Task: find the pressure at which the band gap of Sc2TiPbO6 (R32) reaches 1.600 eV, within 0.007 eV. We answer this with LAK calculations in VASP 6.6.1. The crystal structures were relaxed beforehand with another method, r2SCAN. Pick the setting from this list: 0, 3, 6 and 9 GPa. Other values cannot be run.

At 3 GPa, the first run gives 1.641 eV. This is too high. One run does not show which way to go. So we make a second run at 9 GPa. It gives 1.555 eV. A straight line through the last two runs reaches the target at about 5.9 GPa. The nearest available setting is 6 GPa. It gives 1.595 eV. This is within the tolerance, so the search ends.